## Finding the strain along [0001] under uniaxial stress that gives ZnBeS2 (R3m) the wanted c-axis lattice thermal conductivity at 300 K

At which strain along [0001] under uniaxial stress does the c-axis lattice thermal conductivity at 300 K of ZnBeS2 (R3m) reach 22.99 W/(m K), within 0.07 W/(m K)? I ran PBEsol calculations in VASP 6.6.1 to find out. The settings we could run are 0, +0.5, +1 and +1.5 %. Nothing in between was computed.

The first calculation, at +1 %, gives 22.54 W/(m K). The value is below the target, but one run says nothing about the slope. A second run at 0 % gives 23.45 W/(m K). Drawing a straight line through the last two results puts the target near +0.51 %. I ran the nearest setting, +0.5 %, and got 23.02 W/(m K). This one is inside the tolerance, and the search ends with three runs.